# Finding the biaxial strain in the plane normal to [111] that gives MgS (rock salt) a chosen minimum direct gap

Calculations with r2SCAN, run in the unnamed code, can tell us at which biaxial strain in the plane normal to [111] the minimum direct gap of MgS (rock salt) comes to 4.68 eV, within a tolerance of 0.01 eV. Only the following settings can be computed: -2.5, -2.08, -1.67, -1.25, -0.83, -0.42 and 0 %.

A first calculation at -1.67 % yields 4.75 eV. That is too high, and a single run does not show which way to move, so a second run is made at -1.25 %. It gives 4.73 eV. Still short of the target, we push on to -0.42 %. The run there yields 4.67 eV. With this, the target of 4.68 eV is met within the tolerance, and no further runs are needed. The runs also allow an interpolated estimate: exactly 4.68 eV at about -0.558 %.